## Ti6Ga16Ni7 (Fm-3m): determination of the pressure that yields a specified density

This section determines the pressure required for Ti6Ga16Ni7 (Fm-3m) to reach a density of 7.73 g/cm³ within 0.02 g/cm³. All runs were performed in VASP at the PBEsol level. The runs are restricted to the settings 0, 1.5, 3, 4.5 and 6 GPa.

The first run, at 0 GPa, gave 7.50 g/cm³.

As the result is too low and pressure raises the density, the search was moved accordingly. With 1.5 GPa, 7.58 g/cm³ was obtained.

From a straight line through the last two points, the target is expected at approximately 4.3 GPa, so the nearest available setting, 4.5 GPa, was used next, giving 7.73 g/cm³.

The target of 7.73 g/cm³ is thereby met within the tolerance, and the search was stopped.